Calculations with CHGNet 0.3.0 in the chgnet package were used to find the share of S replaced by As at which HfS3 (sheet) has a film height of 6.024 Å, within 0.007 Å. Runs can be performed at 0, 4.17, 8.33 and 16.67 %, and at no other setting.

The first run, at 0 %, gave 5.960 Å. The search began at an extreme setting. That run gave a value below the target. All remaining candidates therefore lie on one side. The next run, at 8.33 %, gives 6.027 Å. This meets the tolerance. In total, the search required two runs.